Dependence of the in-plane stress of Ni4Si3Ge (R3) on biaxial strain in the (0001) plane

The aim is to find the biaxial strain in the (0001) plane at which the in-plane stress of Ni4Si3Ge (R3) reaches −1.15 GPa, within 0.10 GPa. This is determined by calculations with SevenNet-l3i5 in SevenNet 0.13.0. Calculations can be carried out only at the following settings: -1, -0.5, +0.5 and +1 %.

The first run, at −0.5 %, gives −0.58 GPa. At this stage the result was too high. It is known that more stretching needs more tensile stress. Accordingly, the search moved to −1 %, where the calculated value was −1.17 GPa.

This satisfies the tolerance. In total the search comprised two runs. Interpolation between the runs places exactly −1.15 GPa at about −0.983 %.